The pressure at which the density of states near the Fermi level of SnTe (CsCl type) reaches 0.654 states/eV per atom within 0.004 states/eV per atom is sought. It is determined by PBEsol calculations with VASP 6.6.1. Calculations can be carried out only at 0, 2, 4 and 8 GPa.

The calculation at 8 GPa yields 0.599 states/eV per atom. With the end of the range already tried and found too low, the remaining settings all lay on one side. Of these, 4 GPa was chosen next. It gave 0.646 states/eV per atom. The direction was right, but the change was too small. At 2 GPa, further on, 0.668 states/eV per atom is obtained. No setting meets the target. The target of 0.654 states/eV per atom lies between the results for the neighbouring settings 2 GPa and 4 GPa, but neither result is within the tolerance. The closest is 4 GPa, with 0.646 states/eV per atom. A straight-line interpolation between the two reaches the target at about 3.3 GPa.